The task is to find the strain along [001] under uniaxial stress at which Al2SiO5 (Pnnm) has a volume per atom of 10.946 Å³, within 0.009 Å³. Each trial is a PBEsol calculation in VASP 6.6.1. It should be borne in mind that the computations are limited to 0, +1.5, +3 and +4.5 %.

A first calculation at 0 % yields 10.774 Å³.

Our value is too low at this stage. Since stretching a crystal usually gives it more volume, the next setting to try is +1.5 %, and it gives 10.838 Å³.

The straight line through the last pair of points crosses the target at about +4.0 %, so the next run is at +4.5 %, the nearest setting. It yields 10.950 Å³.

That result is close enough to the target of 10.946 Å³, and the search ends after three runs.